Among 10 crystals of space group P3m1, we seek one whose minimum direct gap equals 1.127 eV within 0.100 eV, evaluating the candidates one after another with mBJ in VASP. The calculations start from structures that had already been relaxed with PBE.

The candidates and their known mean atomic mass are listed below.

| candidate | mean atomic mass (u) |
|---|---|
| HfSi3C4 | 38.8 |
| Zn2TeSe | 84.3 |
| Cd6Te2SeS3 | 92.1 |
| YAlInN3 | 45.5 |
| MgCd3Te4 | 109.0 |
| AlGaBN3 | 24.9 |
| MgZnTe2 | 86.2 |
| ZnCdHgTe3 | 126.9 |
| Hg3SeS2 | 124.1 |
| Al7GaN8 | 23.2 |

Since earlier results for crystals of space group P3m1 show a higher mean atomic mass mostly accompanying a smaller minimum direct gap, the search among them relied on this tendency. The first candidate is HfSi3C4, whose minimum direct gap comes out as 1.578 eV. The result is above the target, so YAlInN3, with a higher mean atomic mass of 45.5 u, is calculated next and gives 2.812 eV. The result for YAlInN3 moved away from the target, against the rule of thumb, so the mean atomic mass is not all that counts. The search continues. Since the result lies above the target, we turn to a crystal with a higher mean atomic mass, namely Cd6Te2SeS3 (92.1 u), which yields 1.066 eV. This crystal therefore meets the target of 1.127 eV, which completes the search after three runs.